### Matching a required Debye temperature within crystals that contain phosphorus

To find a Debye temperature of 246.87 K within 6.00 K among 8 crystals that contain phosphorus, the candidates are calculated one by one with PET-OMat-S in UPET. For each candidate, the volume per atom is known from earlier calculations and is given below.

\begin{tabular}{lr}
\hline
candidate & volume per atom (Å³) \\
\hline
ZnSnSbP (Pmm2) & 27.78 \\
Al7InP8 (P-3m1) & 16.91 \\
Mg2AsP7 (P1) & 20.35 \\
Al3As2P (I-4m2) & 22.61 \\
Cu6BiPS8 (F-43m) & 19.15 \\
AlGaBiP (Pmm2) & 26.62 \\
Mg2Si2As3P (C2) & 23.34 \\
CdSnP2 (I-42d) & 26.22 \\
\hline
\end{tabular}

Among crystals that contain phosphorus, a larger volume per atom mostly goes with a smaller value of Debye temperature, according to earlier results. The search makes use of this.

1. Starting with Al7InP8, the Debye temperature is found to be 388.39 K.
2. To bring the value down, the next candidate is Mg2Si2As3P, with a larger volume per atom of 23.34 Å³. Its result is 350.98 K.
3. This result is too high, so the next candidate has a larger volume per atom: ZnSnSbP, with 27.78 Å³. It gives 246.69 K.

The crystal therefore meets the requirement, and no further candidate is examined.